Using r2SCAN in VASP, candidates from 11 crystals that contain lithium are calculated one after the other until one has a minimum direct gap within 0.100 eV of 1.681 eV. No relaxation was part of these runs. The structures had already been relaxed with PBE+D3(BJ).

For guidance, the table gives the known mean atomic mass of every candidate.

```
candidate	mean atomic mass (u)
LiP2HO6 (R32)	16.6
LiAgAu2I8 (P-1)	127.0
LiGaCl4 (C2/m)	36.4
LiInP2O6 (C2)	28.0
LiScS2 (P3m1)	29.0
LiInPBr (R3m)	58.2
LiInPCl (R3m)	47.0
CaLi2ZrO4 (P-3m1)	26.1
LiAs2HO6 (R32)	25.4
LiAgAu2Br8 (P-1)	95.7
LiInPI (R3m)	69.9
```

Among crystals that contain lithium, a higher mean atomic mass has mostly gone with a smaller minimum direct gap in earlier results, so the choice is made with that in mind.

A first calculation on LiAgAu2Br8 returns 0.690 eV. Below target, so the next pick is LiInPI, whose mean atomic mass, 69.9 u, is lower. Result: 1.306 eV. The linear estimate from the last two results is a mean atomic mass of about 54.2 u. Of the crystals left, LiInPBr, at 58.2 u, is nearest, and it gives 1.663 eV. Close enough to 1.681 eV. This crystal is the one, found after three runs.